**Matching a wanted effective electron mass with one of the crystals of three elements**

Here the search runs over crystals, not settings: 9 crystals of three elements, each calculated in turn with PBEsol+D3(BJ) in SIESTA, until one has an effective electron mass of 0.18 mₑ within 0.02 mₑ. The structures themselves were relaxed with PBEsol, not with the method used for the values.

Each candidate's band gap is known from earlier calculations and is shown below.

```json
[
  {"candidate": "NaBiS2", "structure": "Cmmm", "band gap (eV)": 0.9},
  {"candidate": "MgZn5O6", "structure": "R3", "band gap (eV)": 1.2},
  {"candidate": "AlB2N3", "structure": "I-4m2", "band gap (eV)": 3.0},
  {"candidate": "SrMgF4", "structure": "P4/mmm", "band gap (eV)": 5.7},
  {"candidate": "SrLi4N2", "structure": "I4_1/amd", "band gap (eV)": 1.0},
  {"candidate": "AlIn4P5", "structure": "Cm", "band gap (eV)": 1.2},
  {"candidate": "SiCO4", "structure": "P2", "band gap (eV)": 6.5},
  {"candidate": "Zn4HgS5", "structure": "R3m", "band gap (eV)": 1.1},
  {"candidate": "AlInAs2", "structure": "P-4m2", "band gap (eV)": 0.7}
]
```

In earlier results for crystals of three elements, the effective electron mass mostly rises with the band gap, so a larger band gap points to a larger effective electron mass. This guides our choice.

1. Starting with SiCO4, we get an effective electron mass of 0.65 mₑ.
2. To come down, we choose MgZn5O6, whose band gap is smaller, at 1.2 eV. Its result is 0.19 mₑ.

So this is the crystal we wanted, found after two runs.